Looking for the biaxial strain in the (100) plane that gives InCuBr4 (C2/m) a volume per atom of 26.2 Å³ (within 0.1 Å³). Using rev-vdW-DF2 in VASP. Settings are limited to -2.4, -1.2, 0, +1.2 and +2.4 %. Other values cannot be run.

First calculation at -1.2 % gives 26.6 Å³.

The result is too high. From physics, stretching a crystal usually gives it more volume. So the search goes to -2.4 %. It gives 26.2 Å³. This meets the target of 26.2 Å³. Done after two runs.